The aim is a maximum atomic spin moment of 1.469 μB for MgNiO2 (R-3m), within 0.010 μB. The thickness of a film with (11-20) faces required is searched for with LDA in SIESTA 5.4.2. The crystal structures had been relaxed beforehand with PBE. Calculations are available for 4.5, 6, 7.5 and 9 Å only.

At 9 Å, the first run yields 1.498 μB. The first run was made at the extreme setting and gave a value that is too high, so only settings on one side remain. The next run, at 7.5 Å, gives 1.469 μB. This result lies within the tolerance, so no further runs are made.